Calculations with PET-OMat-S in UPET, done one candidate at a time, are used to find which of 9 crystals of space group P6_3/m has a transverse speed of sound of 2.9 km/s within 0.1 km/s. The mean atomic mass of each candidate is already known:

```json
[
  {"candidate": "TlFe3Se3", "mean atomic mass (u)": 87},
  {"candidate": "Si3P4", "mean atomic mass (u)": 30},
  {"candidate": "Si3As4", "mean atomic mass (u)": 55},
  {"candidate": "Sr3GaN3", "mean atomic mass (u)": 54},
  {"candidate": "Sr3AlN3", "mean atomic mass (u)": 47},
  {"candidate": "Si3Sb4", "mean atomic mass (u)": 82},
  {"candidate": "Sn3P4", "mean atomic mass (u)": 69},
  {"candidate": "Si3N4", "mean atomic mass (u)": 20},
  {"candidate": "Sn3N4", "mean atomic mass (u)": 59}
]
```

Earlier results for crystals of space group P6_3/m show that those with a higher mean atomic mass mostly have a lower transverse speed of sound. This guides the choice among the candidates.

The search opens with Si3Sb4, whose transverse speed of sound comes out as 1.5 km/s.

Since the result falls short of the target, Sn3N4 follows, its mean atomic mass being lower at 59 u. The result is 2.3 km/s.

Joining the two latest results by a straight line points to a mean atomic mass of roughly 42 u. Sr3AlN3, with 47 u, is nearest among those left and yields 2.9 km/s.

Here the crystal that was looked for is found, and no further candidates are needed.